# Screening crystals that contain aluminium for a target minimum direct gap

In this section, 13 crystals that contain aluminium were searched for one with a minimum direct gap of 1.416 eV to within 0.100 eV. The runs were made one after another with LDA in CP2K. For each candidate, the mean nearest-neighbour distance was available from previous calculations, as the table shows.

```
candidate,mean nearest-neighbour distance (Å)
Al2Ga3InAs6 (P3m1),2.44
ScAl2GaN4 (P-42m),1.92
MgAlGa3CdSe8 (R3m),2.56
AlGaIn2N4 (Pmm2),2.03
Al3SbP2 (P3m1),2.39
AlGaInP3 (Imm2),2.38
MgAlGaO4 (R3m),1.92
AlInSbP (Pmm2),2.50
Al4GaAs5 (R3m),2.44
ZnAl2Te4 (P-42m),2.62
Al2SbP (P3m1),2.43
Al2GaInSb4 (Pmm2),2.65
Sc2AlInN4 (C2/m),2.14
```

For crystals that contain aluminium, earlier work had found that the minimum direct gap tended to be smaller when the mean nearest-neighbour distance was larger. This served as a guide in choosing candidates.

1. The first candidate was Al3SbP2, whose minimum direct gap came out at 0.829 eV.
2. Since the result was too low, the search moved to Sc2AlInN4, a crystal with a smaller mean nearest-neighbour distance of 2.14 Å. Its value was 1.791 eV.
3. Too high a value led to AlGaInP3, whose mean nearest-neighbour distance of 2.38 Å was larger. The calculation gave 1.402 eV.

This result met the target of 1.416 eV within the tolerance, so the crystal sought had been identified after three runs.